We calculate the strain normal to the plane of GeSb2Te2Se2 (R3m) with rev-vdW-DF2 in VASP 6.6.1 at several values of the biaxial strain in the (0001) plane, and stop when it reaches 1.92 % within 0.20 %. At present the workflow accepts just the settings -1.6, -0.8, +0.8 and +1.6 %.

We begin with a run at -0.8 %, which gives 0.91 %.
The last run leaves the value too low. It is known that a crystal that is stretched in a plane usually gets thinner across it. Accordingly, the next run takes -1.6 %, giving 1.85 %.
That meets the tolerance, and the search for 1.92 % ends here.